### A target ionisation energy among films that contain antimony

We have 11 films that contain antimony and want the one whose ionisation energy is 4.62 eV, give or take 0.04 eV. Using PBEsol in VASP 6.6.1, we compute the ionisation energy candidate by candidate. The table lists the mean nearest-neighbour distance of each candidate, as known from earlier calculations.

| candidate | crystal structure | film | mean nearest-neighbour distance (Å) |
|---|---|---|---|
| AlInSbAs(11-20) | R3m | 8.6 Å | 2.57 |
| Bi3SbTe3S3(010) | Cm | 4.2 Å | 2.60 |
| SrHfSb2(11-20) | R-3m | 8.4 Å | 2.91 |
| AlGaInSb3(010) | Cm | 13.3 Å | 2.68 |
| LiSbTe2(11-20) | P-3m1 | 8.5 Å | 2.79 |
| NaSbTeSe(11-20) | R3m | 6.3 Å | 2.77 |
| Ga5Sb2As2P(11-20) | R3m | 8.2 Å | 2.45 |
| IrSbTe(100) | Pca2_1 | 16.0 Å | 2.60 |
| BiSbTe4(010) | C2/m | 9.2 Å | 2.87 |
| GaIn2Sb3(010) | Imm2 | 13.5 Å | 2.72 |
| B5SbAs4(11-20) | R3m | 3.4 Å | 2.00 |

We can use a trend from earlier results. For films that contain antimony, the ionisation energy is mostly lower where the mean nearest-neighbour distance is larger.

1. Our first calculation, for GaIn2Sb3(010), gives 4.45 eV.
2. The value is too low. Going to a smaller mean nearest-neighbour distance, the next candidate is Bi3SbTe3S3(010) at 2.60 Å, giving 5.15 eV.
3. A linear estimate from the last two results points to a mean nearest-neighbour distance of roughly 2.69 Å. The closest remaining candidate is AlGaInSb3(010), at 2.68 Å, which gives 4.62 eV.

That matches 4.62 eV within the tolerance, so this crystal is our answer.